This search looked for the strain along [0001] under uniaxial stress that brought the mean nearest-neighbour distance of CdZnS2 (P3m1) to 2.391 Å, with a tolerance of 0.001 Å, using Stillinger-Weber in LAMMPS. Only the settings -1, 0, +1 and +2 % were available for the runs.

A first calculation was made at -1 %. The result was 2.382 Å. Because stretching a crystal usually moves its atoms apart, a result that was too low indicated which side to search next. The workflow ran 0 % and obtained 2.385 Å. A linear estimate from the last two runs put the target at about +2.0 %, so the next run was made at the nearest available setting, +2 %. It gave 2.398 Å. Following a straight line through the last two points, the target was expected at about +0.9 %. The next run, at +1 %, gave 2.391 Å. This met the tolerance, and no further runs were needed. In total, four runs were made.